Here, PET-OMAD-S calculations in UPET locate the thickness of a film with (11-20) faces that gives LiAlO2 (R-3m) a surface energy of 2.097 J/m² to within 0.005 J/m². Runs are possible at 5.6, 8.4, 11.2 and 14 Å only.

At 14 Å, the first calculation gives 2.190 J/m². The first result, from a setting at the end of the range, lies above the target. The remaining settings all lie on one side, and the search picks 11.2 Å from them. This run returns 2.189 J/m².

The value moved toward the target without reaching it. A run further on, at 8.4 Å, gives 2.182 J/m². The direction is right, the step too small. The next run, at 5.6 Å, gives 2.095 J/m². This lies within the tolerance, so the search stops here.